Screening crystals of space group P3m1 for a target density

This section reports on a search among 11 crystals of space group P3m1 for one with a density of 5.74 g/cm³, with a tolerance of 0.30 g/cm³. Each candidate is calculated in turn with SevenNet-l3i5 in SevenNet.

The search can draw on the mean atomic mass, which is known for each candidate and listed below.

| candidate | mean atomic mass (u) |
|---|---|
| LiSbTeSe | 83.82 |
| Al2Ga4As3N3 | 49.97 |
| Zn2Cd2SeS3 | 66.34 |
| HfWC | 124.78 |
| GaInBAs3 | 70.02 |
| Si3Ge4Sn2C | 62.42 |
| NaLiS2 | 23.51 |
| Ta2CrWP4 | 90.20 |
| MgSnN2 | 42.76 |
| Zr3VMo2N6 | 50.05 |
| Ni3PtSiPb | 101.07 |

For crystals of space group P3m1, a higher mean atomic mass has mostly been accompanied by a higher density in earlier results. This relation is used to direct the search.

1. The first candidate is Si3Ge4Sn2C, whose density comes out as 4.65 g/cm³.
2. The last result is too low, so a crystal with a higher mean atomic mass was taken next: GaInBAs3, with a mean atomic mass of 70.02 u. It gave 5.29 g/cm³.
3. A linear estimate from the last two results suggests a mean atomic mass of roughly 75.36 u. The closest remaining candidate is LiSbTeSe, with 83.82 u, whose calculation yielded 5.31 g/cm³.
4. Since the value falls short of the target, the next candidate was chosen with a higher mean atomic mass. This is Ta2CrWP4, at 90.20 u, and the result was 10.05 g/cm³.

The search has concluded without a match. On the basis of the results so far and the rule that guided the search, the wanted crystal should have a mean atomic mass between 83.82 u and 90.20 u, but none of the untried candidates falls in that interval. The closest result was that of LiSbTeSe, at 5.31 g/cm³.